Finding the pressure that gives Sn (diamond) a chosen volume per atom

For Sn (diamond), a volume per atom of 32.27 Å³ is targeted, with a tolerance of 0.20 Å³. The pressure is varied, and each setting is calculated with PBEsol in VASP. Each calculation must use one of the settings 0, 2, 4 and 6 GPa. Settings outside this list are not available.

The first run, at 0 GPa, gives 34.96 Å³.

The last result was too high. The correction follows from the fact that pressure lowers the volume per atom. The next run was made at 2 GPa. This gave 33.47 Å³.

A linear estimate from the last two results points to about 3.6 GPa. The run at 4 GPa, the closest available setting, gives 32.29 Å³.

The result meets the target of 32.27 Å³ within the tolerance. No further run is needed, and the search ends after three runs.